Among 12 tin-doped crystals that contain tellurium, which one has a substitution energy of 0.586 eV to within 0.040 eV? I find out by calculating candidates one by one with SevenNet-l3i5, in SevenNet.

I list the distance to the site's neighbours of each candidate as found in earlier calculations.

| candidate | crystal structure | defect | mean distance to neighbours (Å) |
|---|---|---|---|
| Zn2AlCuTe4 | I-42m | Sn-doped, cell of 40 atoms | 2.87 |
| ZnTe | zinc blende | Sn-doped, cell of 32 atoms | 2.95 |
| CdTe | zinc blende | Sn-doped, cell of 32 atoms | 3.08 |
| GaCd2AgTe4 | I-42m | Sn-doped, cell of 32 atoms | 2.87 |
| Ga7Te10 | R32 | Sn-doped, cell of 34 atoms | 2.86 |
| Bi3SbTe3Se3 | – | Sn-doped, sheet, cell of 20 atoms | 3.06 |
| GaTeCl | – | Sn-doped, sheet, cell of 36 atoms | 2.37 |
| BiSbTe3 | – | Sn-doped, sheet, cell of 20 atoms | 3.13 |
| In2Bi2Sb2Te9 | – | Sn-doped, sheet, cell of 30 atoms | 3.17 |
| AlInTe3 | R-3 | Sn-doped, cell of 30 atoms | 3.03 |
| Mo2TeSe2S | – | Sn-doped, sheet, cell of 36 atoms | 2.87 |
| GaTe | rock salt | Sn-doped, cell of 54 atoms | 3.08 |

The choice is guided by a trend seen earlier for tin-doped crystals that contain tellurium. Where the distance to the site's neighbours is larger, the substitution energy is mostly lower. The first candidate is Sn-doped ZnTe, and its substitution energy comes out as 0.947 eV. To bring the value down I take Sn-doped BiSbTe3, whose distance to the site's neighbours of 3.13 Å is larger. It yields 0.076 eV. From the last two results, a straight line points to a distance to the site's neighbours of about 3.02 Å. I take Sn-doped AlInTe3, whose distance to the site's neighbours of 3.03 Å is the closest remaining, and get 0.608 eV. The search is complete after three runs, since this is the crystal sought.